Among 13 crystals of space group R3 that contain oxygen, one with a density of 4.72 g/cm³ (tolerance 0.09 g/cm³) is sought. The density is calculated candidate by candidate using rigid-ion Morse in LAMMPS. The candidates are listed below with their mean atomic mass, which is already known.

| candidate | mean atomic mass (u) |
|---|---|
| Sc3AlO6 | 25.78 |
| BaFe2SnO6 | 46.37 |
| ScAl3O6 | 22.19 |
| MgTi2MnO6 | 27.10 |
| MgTi2CoO6 | 27.50 |
| MgZnGe2O6 | 33.09 |
| CrFe3O6 | 31.55 |
| CaMgSn2O6 | 39.78 |
| MgTi2ZnO6 | 28.14 |
| MgZnGeSnO6 | 37.70 |
| MgZnSi2O6 | 24.18 |
| Mg2TiSnO6 | 31.12 |
| MgZnSn2O6 | 42.31 |

The choice is guided by earlier results for crystals of space group R3 that contain oxygen: in these, the density is mostly higher where the mean atomic mass is higher.

Starting with CrFe3O6, the result is 5.46 g/cm³. This is too high, so a crystal with a lower mean atomic mass is tried next: Sc3AlO6, whose mean atomic mass is 25.78 u. It gives 3.93 g/cm³. The last two results, joined by a straight line, reach the target at a mean atomic mass of approximately 28.76 u. The next candidate is therefore MgTi2ZnO6 (28.14 u), giving 4.47 g/cm³. Since this lies below the target, the next candidate is Mg2TiSnO6, with a higher mean atomic mass of 31.12 u. It gives 4.70 g/cm³. This is the crystal being sought, so the search ends here.